Using PBE in VASP 6.6.1, we search for the biaxial strain in the (001) plane at which the density of RbHgF3 (cubic perovskite) lies within 0.010 g/cm³ of 5.684 g/cm³. Runs are available only at 0, +1, +2 and +3 %, and no intermediate settings may be used.

At 0 %, the starting point, the result is 5.755 g/cm³.

At this stage the value is too high. It is known that stretching a crystal usually lowers its density, and so the setting +1 % should bring the value closer to the target. The run gives 5.684 g/cm³. This is within the tolerance of the target, so the search ends here.